Which of 10 crystals of space group Pm has a maximum zone-centre phonon frequency without LO shift of 267.84 cm⁻¹, within 9.00 cm⁻¹? Candidates are calculated one at a time with SevenNet-0+D3(BJ) in SevenNet.

The table below collects the volume per atom of each candidate, known from previous calculations.

| candidate | volume per atom (Å³) |
|---|---|
| Zr3HfSe6S2 | 23.596 |
| MgHg3O4 | 16.291 |
| MgHg3Se4 | 28.687 |
| InSb3Te5Se | 30.214 |
| SiGeSn2O8 | 10.526 |
| Ga8As3P5 | 21.105 |
| GeSn3Se7S | 24.447 |
| Al8As3P5 | 21.169 |
| In8As3P5 | 26.358 |
| Ga3In5Se5S3 | 26.724 |

Within crystals of space group Pm, earlier results mostly pair a larger volume per atom with a lower maximum zone-centre phonon frequency without LO shift. The selection follows this.

A first calculation on MgHg3O4 returns 501.11 cm⁻¹. With the value too high, Zr3HfSe6S2 comes next for its larger volume per atom of 23.596 Å³, and it gives 304.67 cm⁻¹. The linear estimate from the last two results is a volume per atom of about 24.966 Å³. Of the crystals left, GeSn3Se7S, at 24.447 Å³, is nearest, and it gives 263.87 cm⁻¹. That matches the target within tolerance, and the search ends with this crystal.